Among 13 films with (001) faces, we look for one whose electron affinity equals 4.8 eV within 0.2 eV. VASP 6.6.1 calculates the electron affinity at the r2SCAN level for one candidate at a time. The structures are relaxed with PBE first and then used as they are. The following table gives the band gap of the candidates, taken from earlier calculations.

| candidate | crystal structure | film | band gap (eV) |
|---|---|---|---|
| Si5S2O8(001) | – | 9 Å, S at the surface | 3.33 |
| SnO2(001) | Pbcn | 10.6 Å | 0.90 |
| MgS(001) | rock salt | 10.4 Å | 3.54 |
| Sc2AlN3(001) | I4/mmm | 13.1 Å | 0.54 |
| Ge(001) | P4_32_12 | 8.9 Å, H-capped | 1.60 |
| ZnO(001) | rock salt | 13.0 Å | 1.23 |
| ScN(001) | rock salt | 6.8 Å | 0.54 |
| Ba2Sr3O5(001) | – | 13 Å, Ba at the surface | 1.62 |
| VO2(001) | rutile | 4.3 Å | 0.22 |
| CdO(001) | rock salt | 11.9 Å | 0.15 |
| RbF(001) | rock salt | 17.2 Å | 5.65 |
| TiWO4(001) | P2_1/c | 9.9 Å | 0.42 |
| KSbS2(001) | C2/c | 11.9 Å | 1.68 |

For films with (001) faces, earlier results link a larger band gap to a smaller electron affinity in most cases, and the search follows this trend.

The first calculation, for RbF(001), returns an electron affinity of 0.4 eV.

Too low. The next choice is Ge(001), with a smaller band gap of 1.60 eV, and it returns 3.7 eV.

Fitting a straight line to the last two points gives a band gap of roughly 0.25 eV. Of the remaining crystals, VO2(001) comes closest at 0.22 eV. It yields 5.1 eV.

That is too high, so the next candidate has a larger band gap: Sc2AlN3(001), at 0.54 eV. It gives 2.7 eV.

Below target. Next comes TiWO4(001), with a smaller band gap (0.42 eV), and the result is 4.7 eV.

This crystal meets the target of 4.8 eV, so the search ends after five runs.